This report covers a search among 10 films with (100) faces for an ionisation energy of 3.655 eV within 0.100 eV. Each candidate is calculated separately with rSCAN in VASP. Structures used here come from an earlier relaxation with r2SCAN.

The candidates and their band gaps, as obtained in earlier calculations, are listed here.

```
candidate         crystal structure    film  band gap (eV)
Ga5As3P2(100)                  Imm2   7.9 Å          1.375
Al2PN(100)                    P-4m2  16.0 Å          1.004
BaCdAsF(100)                 P4/nmm   6.6 Å          0.868
SrAgSF(100)                  P4/nmm   8.1 Å          1.247
GeO2(100)                    rutile  11.1 Å          2.761
Al2Ga3Sb4As(100)               Imm2   8.6 Å          0.732
HfSnO4(100)                    Cmmm  10.1 Å          1.585
GaB2N3(100)                    Imm2   5.4 Å          2.707
HfO2(100)                    Pca2_1   7.8 Å          4.596
Pb4Te3S(100)                   C2/m  21.8 Å          1.036
```

In earlier results for films with (100) faces, band gaps and ionisation energies mostly moved in the same direction: a larger band gap, a higher ionisation energy. This trend guides the selection here.

The first candidate is Ga5As3P2(100). Its ionisation energy comes out as 5.411 eV.

The result is too high. BaCdAsF(100), with a smaller band gap (0.868 eV), follows and gives 3.680 eV.

The value agrees with 3.655 eV within tolerance, which identifies this crystal as the one being searched for.